The question is at which biaxial strain in the (0001) plane the mean nearest-neighbour distance of AlGaIn2O6 (P-6m2) reaches 1.9751 Å, within 0.0005 Å. Calculations with PBE in VASP 6.6.1 answer it. Calculations are available only at -2.25, -1.5, -0.75 and 0 %, so the answer must be chosen from these settings.

Starting at 0 % gives 1.9848 Å.

It is known that stretching a crystal usually moves its atoms apart. The present value is too high, so the search moves to -0.75 % and obtains 1.9827 Å.

The change was in the right direction yet fell short, and -1.5 % is tried next, with 1.9797 Å as the result.

A linear estimate from the last two results puts the target at about -2.65 %, so the run is made at -2.25 %, the closest setting available, and gives 1.9753 Å.

The target of 1.9751 Å is thereby reached within the tolerance, after four runs in total.